## Screening crystals that contain sulfur by volume per atom

I have 10 crystals that contain sulfur to choose from and want one with a volume per atom of 28.24 Å³, within 0.40 Å³. The volume per atom is calculated with PBE in VASP, candidate by candidate. For every candidate I already know the mean atomic mass, as the following table shows.

```
candidate,structure,mean atomic mass (u)
Zr3MoS,P4mm,80
Ge3S,Cu3Au type,62
Mg5NiS6,C2,31
Be3CdS4,C2,33
HfTi2S4,P4/mmm,57
BaTl4S4,P6mm,120
La2S,antifluorite,103
LiS4,P4/mmm,27
ZnS,P-1,49
ZrS2,Imma,52
```

Earlier results on crystals that contain sulfur link a higher mean atomic mass to a larger volume per atom in most cases, and I rely on that when picking candidates.

1. My first calculation is for HfTi2S4, and it gives 17.99 Å³.
2. The result lies below the target. Next I take La2S, with a higher mean atomic mass of 103 u, and obtain 28.39 Å³.

With this crystal I have found the one with 28.24 Å³, after two runs in all.